At which share of Cl replaced by Br does the mean nearest-neighbour distance of NaCl (rock salt) reach 2.932 Å, within 0.008 Å? We answered this with calculations using PBEsol in Quantum ESPRESSO. Calculations are available only at 0, 25, 50, 75 and 100 %, so the answer is limited to these settings.

Starting at 100 %, we obtain 2.967 Å. With the first run at an extreme setting giving too high a value, there was only one way to go, and 75 % was run next, giving 2.931 Å. With this the target of 2.932 Å is met within the tolerance, and the search is complete.